We ask at which pressure the lattice parameter a of GaB5As2N4 (P3m1) reaches 2.573 Å, within 0.001 Å, and answer with GFN1-xTB calculations in tblite 0.8.0. Runs are available at 0, 2, 4 and 8 GPa and at no other setting.

We start at 8 GPa and obtain 2.563 Å. With the value too low, the study turns to the side that the physics favours, because pressure usually shortens the lattice parameters. It runs 4 GPa and obtains 2.573 Å. That meets the target of 2.573 Å within the tolerance, and the search stops after two runs.